I want to find the biaxial strain in the plane normal to [001] at which Rh (fcc) has a shortest interatomic distance of 2.631 Å, within 0.004 Å. For this I use LDA in the unnamed code. For this question I work with the settings -3, -2.5, -2, -1.5, -1, 0, +0.5, +1, +1.5, +2, +2.5 and +3 % only, because those are the ones at which a run can be done.

I begin at −2 %, which gives 2.602 Å.

Since the value is too low and stretching a crystal usually moves its atoms apart, I shift to 0 %. The result there is 2.655 Å.

If the value changed linearly, the target would be reached at about −0.91 %. The closest available setting is −1 %. It gives 2.629 Å.

This is near enough to 2.631 Å, and the search is finished.